Which of the films with (010) faces reaches the wanted electron affinity

The aim here is to find which of 14 films with (010) faces has an electron affinity of 4.93 eV within 0.06 eV, calculating the electron affinity with PBE in Quantum ESPRESSO 7.5 for one candidate at a time.

Earlier calculations give the band gap of every candidate, and these values are collected in the following table.

```
candidate         crystal structure                    film  band gap (eV)
ZrO2(010)                         –  10 Å, O at the surface           3.24
GaCuAsCl(010)                    Cc                   3.9 Å           2.19
TaAlO4(010)                    Pbcn                  17.1 Å           3.29
Sb2Te2Se(010)                    Cm                   4.2 Å           1.46
Al5GaAs4P2(010)                  Cm                   6.0 Å           0.36
Au2O3(010)                     Fdd2                  13.0 Å           0.23
BiSb3Te3Se3(010)                 Cm                   4.2 Å           1.50
Al2GaP3(010)                     Cc                  11.7 Å           1.23
ZnCdHgS3(010)                    Cm                   6.1 Å           1.53
Al2In3As4P(010)                  Cm                   4.2 Å           1.76
Zr2WO6(010)                       –   8 Å, W at the surface           1.50
HfO2(010)                    Pca2_1                  15.1 Å           3.62
Si2GeN4(010)                 P2_1/m                   6.0 Å           1.56
Ga5InAs6(010)                    Cm                  18.6 Å           0.53
```

Among films with (010) faces, a larger band gap has mostly gone along with a smaller electron affinity in earlier results, which served as a guide in this search. The search begins with Sb2Te2Se(010), which gives an electron affinity of 3.51 eV. As the result falls short of the target, Au2O3(010), with a smaller band gap of 0.23 eV, is calculated next and gives 6.31 eV. From a straight line through the last two results, the target should lie at a band gap of about 0.84 eV. Among the remaining crystals, Ga5InAs6(010), at 0.53 eV, is closest and gives 4.34 eV. A linear estimate based on the last two results suggests a band gap of about 0.44 eV. The nearest remaining candidate is Al5GaAs4P2(010), at 0.36 eV, with a result of 4.96 eV. At 4.96 eV, the result for Al5GaAs4P2(010) meets the target of 4.93 eV, which ends the search after four runs.